The aim is to find, among 12 crystals that contain fluorine, one with a mean nearest-neighbour distance of 2.318 Å, within a tolerance of 0.030 Å. The calculations use PBEsol in the unnamed code and are done one candidate at a time.

The following table lists the known mean atomic mass of each candidate.

| candidate | structure | mean atomic mass (u) |
|---|---|---|
| CsSb4F13 | I-4 | 48.16 |
| LaTeF | P6_3mc | 95.17 |
| Ba6NO3F2 | C2/m | 77.00 |
| VAsF | Cmmm | 48.29 |
| Cs3Ti2CrF12 | Amm2 | 43.02 |
| Ba2SrPbI2Cl2F4 | Pm | 80.85 |
| ZrNbF6 | Fm-3m | 37.26 |
| BaSrCu2S2F2 | P4mm | 56.77 |
| K2HF | P4/mmm | 24.55 |
| V6O7F5 | C2 | 28.48 |
| CaF2 | Pnnm | 26.02 |
| Y2ScInF12 | I-42m | 35.35 |

We rely on a trend seen in earlier results for crystals that contain fluorine. Those with a higher mean atomic mass mostly have a larger mean nearest-neighbour distance. First we calculate Ba6NO3F2, which gives 2.693 Å. The value is too high, which points to a lower mean atomic mass. The next choice, CsSb4F13 at 48.16 u, yields 2.058 Å. Drawing a straight line through the last two results, we expect the target near a mean atomic mass of 59.97 u. BaSrCu2S2F2, with 56.77 u, is the nearest remaining candidate and gives 2.429 Å. A straight line through the last two results puts the target at a mean atomic mass of about 54.19 u. Of the remaining candidates, VAsF comes nearest (48.29 u), and it gives 2.153 Å. The search ends here without a match. Judging by the results so far and the rule that guided the search, the crystal we are looking for should have a mean atomic mass between 48.29 u and 56.77 u, but none of the candidates not yet computed falls in that range. The closest result came from BaSrCu2S2F2, at 2.429 Å.